The mean nearest-neighbour distance of TaNb2WC2 (P3m1) should reach 2.1417 Å, within 0.0010 Å. The biaxial strain in the (0001) plane needed for this is found by MACE-MPA-0 calculations in MACE. Calculations are available only at -3, -2, -1 and 0 %.

A first run at 0 % gives 2.1680 Å. The value so far is too high. Since stretching a crystal usually moves its atoms apart, the next setting is -2 %, which gives 2.1507 Å. Fitting a straight line to the last two runs puts the target near -3.0 %. At -3 %, the nearest available setting, the result is 2.1423 Å. This is within tolerance of the target, 2.1417 Å, and the search ends after three runs.

All runs described above, in the order performed:

```
strain (%)  mean nearest-neighbour distance (Å)
0                                        2.1680
-2                                       2.1507
-3                                       2.1423
```